Search among films that contain nickel for a set electron affinity

This memo tracks a search over 10 films that contain nickel. Target electron affinity: 3.27 eV, within 0.20 eV. Runs use r2SCAN+rVV10 in the unnamed code, one crystal at a time. Earlier calculations give the mean nearest-neighbour distance of each candidate:

```
candidate        crystal structure    film  mean nearest-neighbour distance (Å)
LaNiBi(110)           half-Heusler  11.7 Å                                 2.70
TiNiGe(110)           half-Heusler  11.9 Å                                 2.38
HfNiGe(110)           half-Heusler   8.2 Å                                 2.44
SrNiO3(10-10)               P6_3mc  13.9 Å                                 2.01
Y2ZnNiO6(11-20)                R-3  10.9 Å                                 1.94
NbNiO4(001)                   P2/c   9.9 Å                                 1.86
BaNiF6(11-20)                 R-3m  11.0 Å                                 1.89
MgNiO3(0001)                   R-3   9.0 Å                                 1.87
LiNiSO(11-20)                 P3m1   6.0 Å                                 1.93
NiAsO4(110)                 I4_1md  13.2 Å                                 1.80
```

Earlier results for films that contain nickel show that a larger mean nearest-neighbour distance mostly goes with a smaller electron affinity. This guides the choice.

First candidate: HfNiGe(110). Its electron affinity is 4.06 eV.

Too high. We choose LaNiBi(110), with a larger mean nearest-neighbour distance of 2.70 Å. It gives 3.31 eV.

The target was 3.27 eV. This crystal meets it, so the search stops.